This section determines the pressure at which the mean nearest-neighbour distance of W2Te2SeS (P3m1) reaches 2.557 Å, within 0.001 Å, using r2SCAN+rVV10 calculations in VASP. Runs can be carried out at 0, 0.5, 1 and 2 GPa, and at no other setting.

The opening run is made at 0 GPa and gives 2.566 Å. Physical reasoning fixes the next step. The present value is too high, and pressure usually brings the atoms closer together, so the search continues with 0.5 GPa, giving 2.564 Å.

The last two runs, joined by a straight line, point to roughly 2.25 GPa. At 2 GPa, the closest setting that can be used, the result is 2.557 Å. This value lies within the tolerance of the target, so the search stops here.